At which biaxial strain in its plane does the minimum direct gap of Bi2Te3 (single layer) come to 1.046 eV, within 0.007 eV? This is answered with calculations in FLEUR, using LDA. All structures had already been relaxed with PBE. This is a different method from the one used for the values. We can run calculations at the following settings only: -1, 0, +1 and +2 %.

The search starts at +2 %. The result is 1.003 eV. The first run was made at a setting at one end of the range, and its value was too low, so only settings on one side remain. The next run therefore uses 0 %, which gives 1.099 eV.

By a linear estimate, the target lies at about +1.1 %. We take the nearest available setting, +1 %. The result is 1.051 eV. The search is complete. At +1 % the result is 1.051 eV, close enough to 1.046 eV.